# Adjusting the share of Si replaced by Pb to set the formation energy of Si3GeSnC3 (Cm)

For Si3GeSnC3 (Cm), we searched for the share of Si replaced by Pb yielding a formation energy of 1.10 eV/atom within 0.04 eV/atom, with each run calculated at the PBEsol level in GPAW. Runs can be carried out only at 0, 33.3, 66.7 and 100 %, with no intermediate settings.

The search starts at 33.3 % with a result of 0.62 eV/atom. This falls below the target, so a second run at 0 % was needed to see which way to proceed, and it gives 0.30 eV/atom. The direction proved wrong, so we continued at 66.7 %, on the opposite side, where the result is 0.84 eV/atom. A straight line through the last two runs reaches the target at about 99 %. The nearest available setting is 100 %, which gives 1.11 eV/atom. With this result inside the tolerance, the search stops, having taken four runs in total.

The following table gathers the complete set of runs from the preceding discussion, ordered as they were made.

| share replaced (%) | formation energy (eV/atom) |
|---|---|
| 33.3 | 0.62 |
| 0 | 0.30 |
| 66.7 | 0.84 |
| 100 | 1.11 |